Finding the biaxial strain in the (001) plane at which InP (zinc blende) reaches a target in-plane stress

Problem: for InP (zinc blende), which biaxial strain in the (001) plane brings the in-plane stress to 1.05 GPa within 0.20 GPa? Each trial is a Vashishta calculation in LAMMPS. The available settings are limited to -2, -1, +1 and +2 %.

A first run at +2 % yields 1.79 GPa.

So far the result is too high, and more stretching needs more tensile stress. This points to +1 %, which gives 0.92 GPa. The result meets the target 1.05 GPa within the tolerance, so no further run is needed.